Using the unnamed code and PBEsol, the refractive index of 10 crystals of space group P31m is calculated candidate by candidate until one reaches 2.532 within 0.030.

Earlier calculations give the following values of band gap for the candidates.

| candidate | band gap (eV) |
|---|---|
| Si3Ge2PbC6 | 1.66 |
| Al6PN5 | 3.14 |
| Sc3AlIn2N6 | 1.64 |
| ZrTi2Zn3N6 | 1.38 |
| B6AsN5 | 3.45 |
| Be5CdTe6 | 1.93 |
| AlIn2B3N6 | 1.97 |
| Mg3Si2GeP3N3 | 1.57 |
| Mg5CdTe6 | 2.06 |
| Al5InAs6 | 1.47 |

To guide the choice, we use a trend from earlier results for crystals of space group P31m: those with a larger band gap mostly have a lower refractive index. To start, we take ZrTi2Zn3N6, which gives 3.310. Too high, then. Next is Al6PN5, whose band gap of 3.14 eV is larger, and it yields 2.370. As the value falls short of the target, the next candidate should have a smaller band gap. This is AlIn2B3N6, at 1.97 eV, which gives 2.535. Here we have found the crystal in question, and no further run is needed.